## Determination of the strain along [001] under uniaxial stress at which Sr2ZrSnO6 (I4/m) attains a target transverse strain

The aim was to find the strain along [001] under uniaxial stress for which the transverse strain of Sr2ZrSnO6 (I4/m) equals −0.24 % to within 0.05 %. To this end, PBEsol calculations were run with ABINIT 10.8.3. Runs are available at -1.6, -0.8, +0.8 and +1.6 % only.

At −0.8 %, a value of 0.23 % was obtained in the first run. A value that is too high has been obtained up to this point. Since a crystal that is stretched in one direction usually shrinks across it, the setting +1.6 % is selected next, and the result is −0.45 %. Drawing a straight line through the last two points yields about +0.86 % for the target. The next run was therefore performed at +0.8 %, giving −0.22 %. The tolerance is met, and the search is concluded with three runs in total.